The target is a band gap of 2.585 eV, within 0.200 eV. There are 14 crystals of space group C2 to choose from. Candidates are calculated one by one, using PBE in Quantum ESPRESSO.

We start from known values. Earlier calculations give the mean nearest-neighbour distance of all candidates, listed here.

| candidate | mean nearest-neighbour distance (Å) |
|---|---|
| TaNbP2 | 2.538 |
| Ge2SnO6 | 1.789 |
| LiTaNbAgO6 | 2.012 |
| CsCrP2Te7 | 2.674 |
| Au4BrN3Cl2 | 2.163 |
| Zr2Si3Ge | 2.686 |
| Al8Cu2PtRu | 2.556 |
| ZrSiO4 | 1.712 |
| TiSi2O6 | 1.653 |
| ScInSi2O7 | 1.727 |
| Ta3Si4Ge2 | 2.599 |
| In2Cu2Se3S | 2.415 |
| Y2Sc2AlInN6 | 2.192 |
| ScAlN2O8 | 1.466 |

For crystals of space group C2, earlier results link two properties. When the mean nearest-neighbour distance is larger, the band gap is mostly smaller. The search follows this trend.

The search begins with Ta3Si4Ge2. The band gap is 0.000 eV.

The value falls short. So the search moves to a smaller mean nearest-neighbour distance. Next is LiTaNbAgO6, with 2.012 Å. It yields 2.391 eV.

This is the crystal we were looking for.